### Selecting among films with (11-20) faces by ionisation energy

Among 11 films with (11-20) faces, one is to be found whose ionisation energy equals 4.74 eV within a tolerance of 0.09 eV. The candidates are calculated one after another, with r2SCAN+D4 in VASP. Prior to these calculations, each crystal structure was relaxed with PBEsol. Earlier calculations give the band gap of the candidates, which is tabulated below.

```
candidate          crystal structure    film  band gap (eV)
GaIn2SbAs2(11-20)               P3m1   6.5 Å           0.48
BaAg2S2(11-20)                 P-3m1   8.6 Å           1.52
BeO(11-20)                  wurtzite  10.8 Å           6.85
NaBiSeS(11-20)                   R3m   6.1 Å           0.88
CaLi4MgSi2(11-20)                R3m   4.5 Å           0.21
CdTe(11-20)                 wurtzite   9.2 Å           2.17
MgHg2SeS2(11-20)                P3m1   8.4 Å           1.58
CaIn2P2(11-20)              P6_3/mmc   8.0 Å           0.51
Al3InN4(11-20)                  P3m1   8.0 Å           1.78
Al2AsP(11-20)                    R3m   3.9 Å           2.41
LiGaO2(11-20)                   R-3m   8.7 Å           3.17
```

Earlier results for films with (11-20) faces show that those with a larger band gap mostly have a higher ionisation energy. This is used to guide the choice of the next candidate.

The search is begun with MgHg2SeS2(11-20), for which 5.97 eV is obtained. The value lies above the target. A candidate with a smaller band gap is therefore needed, and CaLi4MgSi2(11-20), with 0.21 eV, is calculated, giving 2.97 eV. A straight line through the last two results puts the target at a band gap of about 1.02 eV. Of the remaining candidates, NaBiSeS(11-20) comes nearest (0.88 eV), and it gives 4.77 eV. This crystal meets the target within the tolerance, and no further candidates are examined after three runs.